Target volume per atom for ScNbN2O (Cmmm): search over strain along [010] under uniaxial stress

This search targets a volume per atom of 16.117 Å³, within 0.008 Å³, for ScNbN2O (Cmmm), varying the strain along [010] under uniaxial stress. All runs use PET-OMAD-S in UPET. Runs can be performed at -1, 0, +1 and +2 %, and at no other setting.

At 0 %, the first run yields 16.066 Å³. It is known that stretching a crystal usually gives it more volume. As the value was too low, the search moved to +1 %, and the result was 16.102 Å³. Not far enough yet, though in the right direction. At +2 %, further along, the result is 16.141 Å³. The search ends without a match. The settings +1 % and +2 % are adjacent, and their results bracket the target of 16.117 Å³, yet both fall outside the tolerance. The closest result, 16.102 Å³, belongs to +1 %. A straight line between the two results meets the target at approximately +1.4 %.